Calculations with PBE in Quantum ESPRESSO are used to find the pressure at which Na4SiGeO6 (Cm) has a lattice parameter c of 4.77 Å. A deviation of up to 0.01 Å is accepted. The search is limited to the settings 0, 3, 6 and 9 GPa, since runs are possible there and nowhere else.

The search starts at 0 GPa. The result is 4.95 Å. So far the result is too high. It is known that pressure usually shortens the lattice parameters. This points to 6 GPa as the next setting, which gives 4.77 Å. This is within the tolerance, and the search ends after two runs.